The pressure at which the lattice parameter c of Mg3Zn2O5 (R-3m) reaches 36.54 Å, within 0.02 Å, is sought by calculations with r2SCAN+rVV10 in the unnamed code. Only the settings 0, 2, 4 and 8 GPa are available for runs.

The search is started at 8 GPa, where 36.05 Å is obtained. The value obtained so far is too low. Since pressure usually shortens the lattice parameters, 2 GPa was run next, and 36.40 Å was obtained.

A linear estimate from the last two runs places the target at about -0.4 GPa. The run is made at 0 GPa, the nearest available setting, and gives 36.53 Å. With this, 36.54 Å is reached within the tolerance, and no further setting is tried.